We seek the biaxial strain in the (010) plane at which CoNi3Cu2Sn2 (Pm) attains a density of 9.62 g/cm³, within 0.02 g/cm³, using PBEsol calculations in VASP 6.6.1. Calculations are, however, available only at 0, +0.8, +1.6 and +2.4 %, so the answer must be drawn from these settings alone.

The first run, at +0.8 %, gives 9.67 g/cm³. +1.6 % is the setting taken next. The reasoning is straightforward: the value is at present too high, and stretching a crystal usually lowers its density. At +1.6 % the calculation gives 9.58 g/cm³. No setting meets the requirement. The target of 9.62 g/cm³ lies between the results for +0.8 % and +1.6 %, which are neighbouring settings, but neither result is within the tolerance. The closer of the two is +1.6 %, with 9.58 g/cm³. Linear interpolation between them reaches the target at about +1.24 %.